## Setting the density of Ga3AlN4 (P3m1) through adjustment of the strain along [0001] under uniaxial stress

Using VASP with PBEsol, a series of runs is made to locate the strain along [0001] under uniaxial stress at which the density of Ga3AlN4 (P3m1) matches 5.485 g/cm³ to within 0.005 g/cm³. Only the settings -1.6, -0.8, 0, +0.8 and +1.6 % are available for these runs.

The first run, at 0 %, gives 5.445 g/cm³.

It is known that stretching a crystal usually lowers its density. With the present value too low, the search therefore moves to −1.6 %, which returns 5.497 g/cm³.

With the results at −1.6 % and 0 % on either side of the target, −0.8 % is chosen as a point in between, giving 5.471 g/cm³.

The target of 5.485 g/cm³ falls between the results for −1.6 % and −0.8 %, two neighbouring settings, and outside the tolerance of both. The search therefore closes with no setting found. The nearest result is 5.497 g/cm³, from −1.6 %, and a straight-line estimate places the target at about −1.23 %.

The table below gives each of the runs described above, in the order in which they were completed.

| strain (%) | density (g/cm³) |
|---|---|
| 0 | 5.445 |
| −1.6 | 5.497 |
| −0.8 | 5.471 |